Finding which of the crystals that contain hafnium reach a wanted band gap

Among 8 crystals that contain hafnium, a crystal with a band gap of 6.088 eV is sought, with a tolerance of 0.060 eV. Each candidate is calculated in turn, using HSE06 in the unnamed code. The structures were not relaxed at the level used here. They were relaxed beforehand with PBE+D3(BJ).

The following table lists the mean atomic mass, which is known for every candidate.

```
candidate         mean atomic mass (u)
HfO2 (CdI2 type)                  70.2
Hf3SeS5 (P3m1)                    86.1
Hf2CS2 (I4/mmm)                   86.6
HfSnSe4 (P3m1)                   102.2
HfSnSe2S2 (Cm)                    86.5
Hf2Se3S (P3m1)                   104.3
HfPtTe4 (P2/m)                   147.3
HfSe2 (Pca2_1)                   112.1
```

For crystals that contain hafnium, earlier results link mean atomic mass and band gap. Those with a higher mean atomic mass mostly have a smaller band gap. This relation guides the choice.

Beginning with HfSe2, the calculated band gap is 1.469 eV.

A result that is too low calls for a lower mean atomic mass. The candidate HfO2 has 70.2 u. It yields 6.100 eV.

This crystal is therefore the one that was sought.